I looked for the strain along [001] under uniaxial stress that brings the transverse strain of BaLiGaP2 (I-4m2) to 0.211 %, within 0.040 %, using PBEsol in VASP 6.6.1 and trying one setting after another. Bear in mind that the calculations can be set up at -2, -1, +1 and +2 % and at no other settings.

The first setting was -2 %, with a result of 0.479 %. The value so far was too high, and since a crystal that is stretched in one direction usually shrinks across it, the next setting had to lie on the side that corrects this. I chose -1 %, which gave 0.231 %. Since this lies within the tolerance, the search was complete after two runs.